This search goes through 14 crystals of four elements, one at a time, until one shows a shear modulus of 14 GPa within 3 GPa. Method: PET-OMAD-S in UPET.

Known mean nearest-neighbour distance of the candidates, taken from earlier calculations:

| candidate | structure | mean nearest-neighbour distance (Å) |
|---|---|---|
| LiAl3Ag2Te6 | P31m | 2.7349 |
| InAgTeSe | P1 | 2.7798 |
| CsRbCd8As6 | P2/m | 2.7829 |
| LiGaSnS4 | I-4 | 2.3228 |
| TiTaNbN3 | P3m1 | 2.1406 |
| AlGaAsN | P222_1 | 2.0962 |
| ScAgTeS | Pmm2 | 2.5494 |
| In3AgAs2Se2 | P-4m2 | 2.6183 |
| Ga7Sb3As2P2 | P1 | 2.4410 |
| ZrHf2In3C6 | P2/m | 2.3113 |
| BaCaMg4As4 | P2/m | 2.7548 |
| Zn3CdHgS5 | R3m | 2.3702 |
| Ti2Ru3MoSi3 | Amm2 | 2.4683 |
| Ta6AlSnC4 | P-6m2 | 2.3015 |

In crystals of four elements, mean nearest-neighbour distance is a useful guide, since earlier results mostly pair a larger mean nearest-neighbour distance with a lower shear modulus.

1. The search begins with AlGaAsN, whose shear modulus is 52 GPa.
2. That is too high, so the next candidate should have a larger mean nearest-neighbour distance: LiGaSnS4, with 2.3228 Å, which gives 14 GPa.

Found after two runs: this crystal is within the tolerance of the target value.